We search 8 crystals of space group Cc for a band gap of 0.361 eV, within 0.090 eV. Each candidate needs its own calculation. These use LDA in CP2K. Previous calculations provide the mean nearest-neighbour distance for all candidates. They are listed in the following table.

| candidate | mean nearest-neighbour distance (Å) |
|---|---|
| BiSbS3 | 2.558 |
| Ca2MgN2 | 2.196 |
| Si5GeN8 | 1.726 |
| Si3Sn3N8 | 1.788 |
| Al3BP4 | 2.152 |
| Si3GeSn2N8 | 1.768 |
| ZnSnSbP | 2.448 |
| TiGeN2O | 1.778 |

For crystals of space group Cc, earlier results link two properties. A larger mean nearest-neighbour distance mostly comes with a smaller band gap. We pick candidates with this in mind.

We start with TiGeN2O. The result is 2.556 eV. This is too high. So we pick a crystal with a larger mean nearest-neighbour distance: Al3BP4, with 2.152 Å. It gives 0.977 eV. The last result is too high. We therefore try Ca2MgN2, whose mean nearest-neighbour distance of 2.196 Å is larger. This gives 0.984 eV. The result for Ca2MgN2 moved away from the target. This goes against the rule of thumb. So the mean nearest-neighbour distance is not all that counts. We continue the search. We are above the target. Next is ZnSnSbP, with a larger mean nearest-neighbour distance of 2.448 Å. Its result is 0.354 eV. This crystal meets the tolerance. The search ends after four runs.